At which share of Sn replaced by Si does the mean nearest-neighbour distance of GeSn (Pmma) equal 2.400 Å, within 0.010 Å? Calculations with PBE in the unnamed plane-wave code settle it. The search is limited to 0, 25, 50, 75 and 100 %. Runs cannot be made at any other setting.

At 50 %, the first calculation gives 2.522 Å. The value is above the target. One run does not show which way to go. So a second run is made at 0 %, giving 2.636 Å.

The last step went the wrong way. The next run is at 100 %, on the other side. It gives 2.406 Å. That is close enough to 2.400 Å. No further runs are needed.